The task: find which of 13 crystals of space group P3m1 reaches a bulk modulus of 160.42 GPa, within 7.00 GPa, calculating one candidate at a time with SevenNet-0 in SevenNet.

Earlier calculations give the mean nearest-neighbour distance of each candidate:

```
candidate  mean nearest-neighbour distance (Å)
AlGaSbP                                  2.452
Al2GaP3                                  2.382
Zn3HgO4                                  2.029
Li3LaAsP                                 2.661
ZrSi3C4                                  1.915
HfSi3C4                                  1.912
TiSi3C4                                  1.908
Hg3TeSeS                                 2.679
TaSnC2                                   2.126
Cd2SbBr                                  2.804
Al3NiPt                                  2.485
In2AsP                                   2.601
GeSn6C5                                  2.251
```

For crystals of space group P3m1, earlier results link a larger mean nearest-neighbour distance to lower values of bulk modulus in most cases, which guides the choice of candidate.

The first candidate is Li3LaAsP, with a bulk modulus of 58.15 GPa. The value is too low, so TaSnC2 is tried next for its smaller mean nearest-neighbour distance of 2.126 Å. It gives 159.90 GPa. This is the crystal that was looked for, and the search ends.